Among 14 crystals of space group P4/mmm, I wanted one with a formation energy of -0.939 eV/atom, to within 0.100 eV/atom. The formation energy was calculated with PBEsol in Quantum ESPRESSO for one candidate at a time.

I collected the mean nearest-neighbour distance of the candidates from earlier calculations in this table:

```
candidate	mean nearest-neighbour distance (Å)
ScHF2	1.97
Re5Mo3	2.68
CoNiSi2	2.39
TiTa3C4	2.17
HfVCN	2.14
Fe4Co3Ni	2.42
ZrTaC2	2.27
CaCuO2	2.05
Mn3Zn4Cr	2.56
LiZnPt6	2.71
LiBi	3.15
SrFeCO2	2.05
PdIr	2.72
BaSrTiNbO6	2.14
```

Earlier results for crystals of space group P4/mmm show that those with a larger mean nearest-neighbour distance mostly have a higher formation energy. I used this to guide the choice. I began with LiBi and got -0.402 eV/atom. Since the result is above the target, I picked PdIr, with a smaller mean nearest-neighbour distance of 2.72 Å. Its result is 0.183 eV/atom. For PdIr the value went the wrong way despite its mean nearest-neighbour distance. The rule of thumb does not hold every time, and I carried on. Since the result is above the target, I picked CoNiSi2, with a smaller mean nearest-neighbour distance of 2.39 Å. Its result is -0.441 eV/atom. That is too high, so next is a crystal with a smaller mean nearest-neighbour distance: ZrTaC2, with 2.27 Å. It gives -0.818 eV/atom. From a linear estimate over the last two runs, the mean nearest-neighbour distance should be about 2.23 Å. The closest remaining candidate is TiTa3C4 at 2.17 Å, which gives -0.780 eV/atom. TiTa3C4 broke the rule of thumb, moving away from the target, so mean nearest-neighbour distance is only a rough guide. The search continued. To bring the value down I chose HfVCN, with a smaller mean nearest-neighbour distance (2.14 Å). It gives -1.002 eV/atom. This crystal is the match, and the search is finished after six runs.